From a set of 11 crystals that contain aluminium, a crystal with an elastic constant C11 of 310.45 GPa, within 9.00 GPa, is to be found. For this, SevenNet-0 calculations in SevenNet are carried out on one candidate after another.

The table below lists the mean nearest-neighbour distance of each candidate, as obtained in earlier calculations.

```
candidate    structure  mean nearest-neighbour distance (Å)
Al2PN             R-3m                               2.2100
AlInO3             R32                               1.9913
AlGa3In2Sb6       P3m1                               2.7308
AlIn2N3         P6_3mc                               2.0399
YAlO3              R-3                               1.9885
AlInO3             R3m                               1.9598
AlAuSe2       P6_3/mmc                               2.4774
Y4AlN5          I4/mmm                               2.2460
Al2SbAs            R3m                               2.5206
AlInO3             R-3                               1.9526
Al2PN              R3m                               2.0121
```

Among crystals that contain aluminium, earlier results indicate that a larger mean nearest-neighbour distance mostly goes with a lower elastic constant C11. The search uses this as a guide.

For AlGa3In2Sb6, the first candidate, the result is 56.49 GPa.

Because the result lies below the target, the choice falls on a crystal with a smaller mean nearest-neighbour distance, namely Al2PN (R3m) (2.0121 Å). The calculated value is 108.05 GPa.

To bring the result up, a candidate with a smaller mean nearest-neighbour distance is needed. The next calculation is for AlInO3 (R-3), with a mean nearest-neighbour distance of 1.9526 Å, and gives 306.51 GPa.

The result matches the target of 310.45 GPa within the tolerance, so this crystal is the one sought, found after three runs.